At which biaxial strain in the (001) plane does TaNbO5 (Pmn2_1) have a minimum direct gap of 4.567 eV, within 0.020 eV? We answer this question with HSE06@PBE calculations in GPAW. For the geometry, we rely on a prior relaxation with PBEsol. For this question, the available settings are -3, -1.5, 0, +1.5 and +3 %, and we cannot compute any values in between.

At +3 %, our first run yields 4.935 eV. I start at one end of the range, and the result is too high. This leaves settings on one side only. With 0 %, the value becomes 4.671 eV. We fit a straight line to the last two runs and find the target at roughly -1.2 %. Running at -1.5 %, the nearest available setting, gives 4.554 eV. This lies within the tolerance of the target, so the search ends after three runs.